Which pressure brings the density of ScRu (CsCl type) to 8.126 g/cm³, give or take 0.030 g/cm³? The answer comes from PBEsol calculations in VASP. The data set covers 0, 4, 8, 12 and 16 GPa and no intermediate settings.

At 0 GPa, the starting run gives 7.619 g/cm³. So far the result is too low, and pressure raises the density. This points to 4 GPa as the next setting. It gives 7.806 g/cm³. The last two runs, joined by a straight line, point to about 10.8 GPa. The nearest setting available is 12 GPa, and it gives 8.145 g/cm³. This is within the tolerance, so the search ends here.